Finding the biaxial strain in the (0001) plane that gives NaN3 (R-3m) a desired in-plane stress

The aim here is to find the biaxial strain in the (0001) plane at which NaN3 (R-3m) has an in-plane stress of 0.7 GPa to within 0.1 GPa. We address this with LDA in SIESTA. Runs are available at -1.6, -0.8, +0.8 and +1.6 % and at no other settings.

The first run, at -1.6 %, gives -0.7 GPa. The value so far is too low. Since more stretching needs more tensile stress, the next run moved to -0.8 %, which gave -0.4 GPa. Following a straight line through the two most recent runs, we expect the target around +2.13 %. At +1.6 %, the nearest available setting, we obtain 0.7 GPa. That result lies within the tolerance, and no further runs were needed. The search took three runs in total.